Worked exercise: using PBE+D3(BJ) in VASP, determine the strain along [100] under uniaxial stress for which the mean nearest-neighbour distance of Sb2S3 (C2/m) equals 2.5134 Å to within 0.0003 Å. The settings at which a run can be made are -4.5, -3, -1.5 and 0 %, and none besides.

We begin at -3 % and obtain 2.5102 Å. Our value is too low at this stage. Since stretching a crystal usually moves its atoms apart, the next setting to try is -1.5 %, and it gives 2.5125 Å. Not far enough yet, although the direction is right. A run further on, at 0 %, returns 2.5139 Å. The target of 2.5134 Å lies between the results for -1.5 % and 0 %, which are neighbouring settings, but neither result is within the tolerance. The closer of the two is 0 %, with 2.5139 Å. A straight line between the two results reaches the target at about -0.5 %.